The question was which of these 13 crystals that contain selenium reaches a Debye temperature of 212.3 K, give or take 4.0 K. I worked through them one by one with PET-OMat-S in UPET.

Earlier calculations give the volume per atom for each candidate, as follows:

<table>
<tr><th>candidate</th><th>structure</th><th>volume per atom (Å³)</th></tr>
<tr><td>Mn2TeSe</td><td>P3m1</td><td>28.96</td></tr>
<tr><td>LiTl2Bi3Se6</td><td>C2/m</td><td>28.87</td></tr>
<tr><td>Zn2Cd2Te3Se</td><td>Pmm2</td><td>31.20</td></tr>
<tr><td>MnCu2SnSe2S2</td><td>P-42_1m</td><td>22.29</td></tr>
<tr><td>Li4Al2Ga2Te5Se3</td><td>P1</td><td>27.95</td></tr>
<tr><td>Ir3TeSe5</td><td>Cm</td><td>20.88</td></tr>
<tr><td>Sn3TeSe2</td><td>P-3m1</td><td>29.37</td></tr>
<tr><td>Lu3Sc5Se</td><td>P-62m</td><td>24.82</td></tr>
<tr><td>HgSnSe2</td><td>R-3m</td><td>26.03</td></tr>
<tr><td>Sn4Te2SeS</td><td>P4/mmm</td><td>29.84</td></tr>
<tr><td>MgZn3Se4</td><td>P-4m2</td><td>24.44</td></tr>
<tr><td>Mg5HgTe4Se2</td><td>P3m1</td><td>32.51</td></tr>
<tr><td>ZnSe</td><td>wurtzite</td><td>23.65</td></tr>
</table>

Among crystals that contain selenium, a larger volume per atom has mostly gone with a lower Debye temperature in earlier results. I let that steer which candidate to try.

I began with Sn4Te2SeS and found a Debye temperature of 205.7 K.

Too low. Next I took Sn3TeSe2, whose volume per atom is smaller (29.37 Å³), and got 209.8 K.

So this one fits, and I did not need to look further.